Which of 10 crystals of space group P-4m2 has a bulk modulus of 113.4 GPa, within 3.0 GPa? I calculate the bulk modulus candidate by candidate with AM05 in SIESTA.

For each candidate the volume per atom is available from earlier calculations and is listed here.

| candidate | volume per atom (Å³) |
|---|---|
| GaAlAs2 | 23.17 |
| Al2SbP | 24.92 |
| Si3C | 14.72 |
| In2SbP | 30.48 |
| Ga2SbP | 24.66 |
| GaBP2 | 15.70 |
| Si3Sn | 23.58 |
| Cd2SeS | 26.34 |
| GaInSb2 | 32.26 |
| YGaN2 | 14.65 |

In earlier results for crystals of space group P-4m2, the ones with a larger volume per atom have mostly shown a lower bulk modulus. This guides which candidate I try next.

Run 1: GaAlAs2, with a bulk modulus of 69.8 GPa.

Too low. The next candidate has a smaller volume per atom: Si3C (14.72 Å³). The result is 126.9 GPa.

Drawing a straight line through the last two results gives a volume per atom of about 16.72 Å³ for the target. Of those left, GaBP2 is closest, at 15.70 Å³. The result is 115.3 GPa.

The result is close enough to 113.4 GPa, so this crystal is my answer.